Objective: find the pressure at which the volume per atom of BaHfTi2O6 (R32) reaches 11.882 Å³, within 0.040 Å³. Method: PET-OMat-S calculations in UPET 0.3.1. The accessible settings are limited to 0, 3, 6 and 9 GPa.

At 0 GPa, the first result is 12.580 Å³. The current value is too high. Since pressure lowers the volume per atom, the next run uses 3 GPa. It gives 12.310 Å³.

The last two runs, joined by a straight line, give an estimate of about 7.8 GPa. The next run is at 9 GPa, the nearest setting available, and gives 11.856 Å³. This satisfies the tolerance, so no further runs are needed. Total: three runs.